**The mean nearest-neighbour distance of BaSrZr2O6 (Imm2) as a function of pressure, and where it hits the target**

We look for the pressure that brings the mean nearest-neighbour distance of BaSrZr2O6 (Imm2) to 2.148 Å, within 0.003 Å, calculating each setting with PET-OMat-S in UPET. Only the settings 0, 4, 8 and 16 GPa are available, so the search is limited to these values.

First setting: 4 GPa. Result: 2.198 Å.

So far the result is too high. We know that pressure usually brings the atoms closer together, so the next run uses 16 GPa. It gives 2.149 Å.

That result is close enough to the target of 2.148 Å, and we stop after two runs.